## Finding the biaxial strain in the (010) plane at which Nb2O5 (Pmmn) reaches a given volume per atom

Consider Nb2O5 (Pmmn). Calculations with r2SCAN in VASP are used to find the biaxial strain in the (010) plane at which its volume per atom equals 14.397 Å³, to within 0.020 Å³. We are restricted to the settings 0, +0.75, +1.5 and +2.25 %, and no other runs can be performed.

Starting at +0.75 %, we find 14.133 Å³.

So far the value is too low. Since stretching a crystal usually gives it more volume, the next setting should lie on the side that corrects this, and we therefore try +2.25 %, which gives 14.386 Å³.

This is within the tolerance of the target, so the search ends here.